Here I look among 11 crystals of four elements for one with a formation energy of -2.712 eV/atom within 0.100 eV/atom, calculating each candidate in turn with PBEsol in VASP 6.6.1. From earlier calculations, the candidates have the following mean nearest-neighbour distances.

| candidate | mean nearest-neighbour distance (Å) |
|---|---|
| ScAl2BiO6 (P-3m1) | 1.937 |
| Ba2LaVO6 (C2/m) | 2.108 |
| W2MoS3O6 (Cmmm) | 2.008 |
| NaHf2BiO6 (P4mm) | 2.100 |
| Al3SbAs3P (Pm) | 2.458 |
| AlGa7As6N2 (R3) | 2.139 |
| SnPb2Se2S (I4mm) | 2.946 |
| TiCoNiSi2 (I-4m2) | 2.331 |
| ZrTa3Si3Ge (Pm) | 2.522 |
| Fe7CoNi5Pd (P4mm) | 2.477 |
| In2Ni2SnSb (P-4m2) | 2.662 |

Earlier results for crystals of four elements show that those with a larger mean nearest-neighbour distance mostly have a higher formation energy. I use this to choose the next candidate.

1. First I calculate AlGa7As6N2: -0.207 eV/atom.
2. The result is above the target. Next I try W2MoS3O6, whose mean nearest-neighbour distance is smaller (2.008 Å), and obtain -1.203 eV/atom.
3. To bring the value down I need a smaller mean nearest-neighbour distance, so I calculate ScAl2BiO6 (1.937 Å) and find -2.674 eV/atom.

With this I have found the crystal for the target of -2.712 eV/atom after three runs.